### Search over biaxial strain in the (001) plane for a chosen strain normal to the plane in VMn2BiO7 (Cm)

The question is which biaxial strain in the (001) plane gives VMn2BiO7 (Cm) a strain normal to the plane of −0.6 %, within 0.2 %. It is answered by calculations with MACE-MPA-0, carried out in MACE. Calculations are available only at the following settings: -2, -1, +1 and +2 %.

At −1 %, the first run yields 0.8 %. Because a crystal that is stretched in a plane usually gets thinner across it, a value that is too high points the search towards +1 %, where the result is −0.7 %. This is within the tolerance, and the search ends after two runs.